**The volume per atom we want: a search through crystals of space group P4/nmm**

You want to know which of 11 crystals of space group P4/nmm comes to a volume per atom of 14.5 Å³, give or take 0.3 Å³. I work through them one at a time with PBE in VASP. Each candidate's mean atomic mass, already known beforehand, is in the table below.

| candidate | mean atomic mass (u) |
|---|---|
| SmZnGaCo2 | 81 |
| MnCuAs | 64 |
| LiBeBi | 75 |
| LiPbOF | 62 |
| AlFe2Co4Ge | 56 |
| LaAgPbSb | 144 |
| BaNaHfBiO6 | 64 |
| NdMnCuSn2 | 100 |
| BaGa2NiAu | 106 |
| BaCo2Sb2 | 100 |
| LiNiP | 32 |

Among crystals of space group P4/nmm, a higher mean atomic mass mostly goes with a larger volume per atom, according to earlier results. That guides which candidate I try.

1. SmZnGaCo2 goes first, at 16.5 Å³.
2. Since the result lies above the target, I pick MnCuAs, whose mean atomic mass is lower at 64 u. It gives 14.5 Å³.

This meets the target 14.5 Å³ within the tolerance, and the search ends with this crystal.